**Finding the biaxial strain in the (001) plane that sets the density of TiSi (Cmmm)**

Goal: find the biaxial strain in the (001) plane that gives TiSi (Cmmm) a density of 4.406 g/cm³, to within 0.008 g/cm³. Each run is a PBEsol calculation in the unnamed code. We can only run the calculations at 0, +0.75, +1.5 and +2.25 %.

At 0 %, the first run gives 4.470 g/cm³. So far the result is too high. We know that stretching a crystal usually lowers its density. This points to +1.5 %, which gives 4.389 g/cm³.

The target lies between the results at 0 % and +1.5 %. So we try +0.75 %, between them. It gives 4.429 g/cm³. The search ends without a match. The target of 4.406 g/cm³ falls between the results for +0.75 % and +1.5 %, but both miss the tolerance. +1.5 % comes closest, at 4.389 g/cm³. Linear interpolation gives about +1.18 % for the target.